The question is which pressure brings the change in volume per atom of Ga2S3 (R-3m) to -9.684 %, within 0.300 %. Calculations with rVV10 in the unnamed plane-wave code answer it. The set of possible settings is limited to 1.5, 3, 4.5 and 6 GPa.

At 3 GPa, the first result is -5.778 %. The value exceeds the target. One run cannot show which way to go. A second run at 6 GPa gives -9.587 %. The value falls inside the tolerance. The search took two runs in all.